### BaSi2 (CdI2 type): density of states near the Fermi level against strain along [0001] under uniaxial stress

Aim: find the strain along [0001] under uniaxial stress at which BaSi2 (CdI2 type) has a density of states near the Fermi level of 0.270 states/eV per atom, within 0.004 states/eV per atom. Method: OFR2, run in VASP 6.6.1. Calculations are limited to -2.4, -1.2, 0, +1.2 and +2.4 %.

A first run is made at 0 %. It gives 0.304 states/eV per atom. That is too high, and one run does not show which way to go. A second run at +1.2 % gives 0.285 states/eV per atom. On a linear estimate the target lies at about +2.1 %. The nearest setting that can be used is +2.4 %. It gives 0.271 states/eV per atom. That meets the target of 0.270 states/eV per atom within the tolerance, so no further runs are needed.